# Which share of Pb replaced by Sn gives the target volume per atom in PbO (P4/nmm)

Aim: find the share of Pb replaced by Sn at which PbO (P4/nmm) has a volume per atom of 18.28 Å³, within 0.10 Å³. Method: r2SCAN+rVV10, run in the unnamed code. Runs are possible only at 0, 25, 50, 75 and 100 %.

Starting at 0 %, the value comes out at 19.83 Å³. 25 % comes next and gives 19.17 Å³. The opening run, made at the end of the range, came out too high, which left only one direction to search.

A straight line through the two latest points meets the target at roughly 59 %. Next is 50 %, the nearest available, giving 18.32 Å³. That meets the target of 18.28 Å³ within the tolerance, so no further runs are needed.